## Dependence of the strain normal to the plane of TiGeO4 (Cmmm) on biaxial strain in the (100) plane

Calculations with PBE in VASP were used to establish at which biaxial strain in the (100) plane the strain normal to the plane of TiGeO4 (Cmmm) comes to 0.8 %, with a tolerance of 0.1 %. Calculations are available only at -2, -1, +1 and +2 %.

The search was started at +2 %, where a value of -0.8 % was obtained.

Because a crystal that is stretched in a plane usually gets thinner across it, a result that is too low indicates on which side the next setting lies. +1 % was therefore run, giving -0.4 %.

Joining the last two results by a straight line puts the target at roughly -2.0 %. At -2 %, the nearest available setting, the result was 0.8 %.

The required value of 0.8 % is reproduced within the tolerance. No further settings were tried.

A complete list of the runs, in the order in which they were performed, is given in the table below.

| strain (%) | normal strain (%) |
|---|---|
| 2 | -0.8 |
| 1 | -0.4 |
| -2 | 0.8 |